At which isotropic strain does the pressure of CrPdO2 (R-3m) come to 15.0 GPa, within 1.0 GPa? Calculations with PBE in the unnamed code answer this. The settings that can be run are -2.7, -2.22, +1.75, +2.24 and +5.67 %, and nothing in between.

The first run, at +5.67 %, gives -19.7 GPa. So far the result is too low, and it is known that compressing the lattice raises the pressure. The search therefore continues with +2.24 % and obtains -10.2 GPa. That moved in the right direction, though not far enough. Going further, to -2.22 %, gives 14.4 GPa. That is close enough to 15.0 GPa to lie within the tolerance, so the search stops after three runs.